### Matching a set work function within films that contain strontium

Question: which of 11 films that contain strontium has a work function of 4.2 eV, within 0.1 eV? We calculate the work function with PBEsol in GPAW, one candidate at a time.

Known mean nearest-neighbour distances of the candidates, from earlier calculations:

| candidate | crystal structure | film | mean nearest-neighbour distance (Å) |
|---|---|---|---|
| SrNi2As2(101) | I4/mmm | 7.6 Å | 2.4322 |
| SrBi3(111) | Cu3Au type | 5.8 Å | 3.3313 |
| SrB6(110) | Pm-3m | 11.8 Å | 1.8732 |
| SrAl2Ga2(010) | C2/m | 4.4 Å | 2.7775 |
| Sr4BiSb(100) | I4mm | 10.0 Å | 3.3206 |
| SrCa2Si6(11-20) | – | 12 Å, Sr at the surface | 2.6012 |
| SrZrPI(11-20) | R3m | 6.1 Å | 2.7448 |
| Ba3Sr(110) | Fm-3m | 13.7 Å | 4.1171 |
| Sr5Ga2Si8(001) | – | 8 Å, Ga at the surface | 2.6626 |
| SrCaGeSn(010) | – | 9 Å, Sr at the surface | 2.8852 |
| BaSrSi4(100) | I-4m2 | 9.0 Å | 2.6172 |

Earlier results on films that contain strontium link the two properties. Where the mean nearest-neighbour distance is larger, the work function is mostly smaller, and this guides which candidate to try.

The first run, for SrCa2Si6(11-20), gives 3.5 eV. Too low. So next a crystal with a smaller mean nearest-neighbour distance: SrB6(110), whose mean nearest-neighbour distance is 1.8732 Å. It gives 4.9 eV. A linear estimate puts the required mean nearest-neighbour distance at about 2.2372 Å. Among the remaining crystals SrNi2As2(101), at 2.4322 Å, is nearest. Its result is 4.4 eV. So this is where the search stops. Going by the results so far and the rule we used to pick candidates, the crystal we want should have a mean nearest-neighbour distance between 2.4322 Å and 2.6012 Å. None of the untried candidates falls in that range. The closest we got was SrNi2As2(101)'s, at 4.4 eV.